At which pressure does the lattice parameter c of TaVO5 (Cmmm) come to 7.144 Å, within 0.002 Å? This question is addressed by r2SCAN calculations performed with the unnamed code. The settings considered here are limited to 0, 1.5, 3, 4.5 and 6 GPa.

Starting at 0 GPa, we obtain 7.177 Å.

The present value is too high. Because pressure usually shortens the lattice parameters, the appropriate next setting is 3 GPa, and this yields 7.155 Å.

A linear estimate based on the last two runs places the target near 4.5 GPa. The closest setting available is 4.5 GPa, which yields 7.145 Å.

The target is reproduced within the tolerance, and the search terminates at this point.

For reference, the complete set of runs is given below in order of execution.

```
pressure (GPa)  c (Å)
0               7.177
3               7.155
4.5             7.145
```